## The band gap of HfNiSi (half-Heusler) as a function of strain along [001] under uniaxial stress

Calculations with PBEsol, run in GPAW, were set up to find the strain along [001] under uniaxial stress at which the band gap of HfNiSi (half-Heusler) reached 0.641 eV, give or take 0.004 eV. Only a fixed set of settings was available for the simulations: 0, +0.75, +1.5 and +2.25 %.

A first calculation at 0 % yielded 0.721 eV. The first run had used the setting at one end of the range, and its value came out too high. That left only settings on one side, so the next run used +0.75 %, which gave 0.694 eV. According to a linear estimate from the last two points, the target lay at about +2.22 %. The run at +2.25 %, the nearest setting, gave 0.640 eV. This matched 0.641 eV closely enough, and the search was complete.